### Determination of the biaxial strain in the (0001) plane at which LuAlGa2S6 (R3) attains a specified mean nearest-neighbour distance

The aim is a mean nearest-neighbour distance of 2.4215 Å (tolerance 0.0020 Å) for LuAlGa2S6 (R3), to be reached by adjusting the biaxial strain in the (0001) plane. All runs are carried out with VASP 6.6.1 at the PBEsol level. Calculations are available only at the settings 0, +1.5, +3 and +4.5 %.

At 0 %, a value of 2.3904 Å is obtained.

The current value being too low, the next setting is taken on the side indicated by the fact that stretching a crystal usually moves its atoms apart. At +1.5 %, 2.4056 Å is found.

A linear estimate from the last two results places the target near +3.1 %. The closest setting available is +3 %, which yields 2.4225 Å.

With this result inside the tolerance, the search is complete after three runs.